At which share of Mo replaced by W does the volume per atom of NbMo2 (CdI2 type) reach 16.64 Å³, within 0.01 Å³? We answer this with a series of PBE calculations in Quantum ESPRESSO 7.5. Only the settings 0, 25, 50, 75 and 100 % were available for the calculations, and any answer must be drawn from them.

Starting at 25 %, the calculation returns 16.48 Å³.

That value falls short of the target, but one run alone does not tell which way to move, so we add a run at 75 %, which gives 16.59 Å³.

A linear estimate from the last two runs points to about 98 %, so we run at 100 %, the closest available setting, and obtain 16.64 Å³.

That is close enough to the target of 16.64 Å³, and the search is complete after three runs.